## The minimum direct gap of CaBe2As2 (P-3m1) as a function of strain along [0001] under uniaxial stress

At what strain along [0001] under uniaxial stress would the minimum direct gap of CaBe2As2 (P-3m1) reach 2.437 eV, within 0.030 eV? Calculations with G0W0@PBEsol in VASP were used to find out. The atomic positions and cells came from an earlier relaxation with r2SCAN. Only a fixed set of settings was available for the simulations: -2, -1, 0, +1 and +2 %.

At -2 %, the starting point, the result was 2.648 eV.

The first run had used the setting at one end of the range, and its value came out too high. That left only settings on one side, so the next run used 0 %, which gave 2.361 eV.

The results at -2 % and 0 % fell on either side of the target, so the search moved to -1 %, which gave 2.506 eV.

Although 2.437 eV fell between the values for -1 % and 0 %, neither was within the tolerance, and no setting lay between them. -1 % was the closer, giving 2.506 eV. A straight-line estimate between the pair placed the target at about -0.5 %.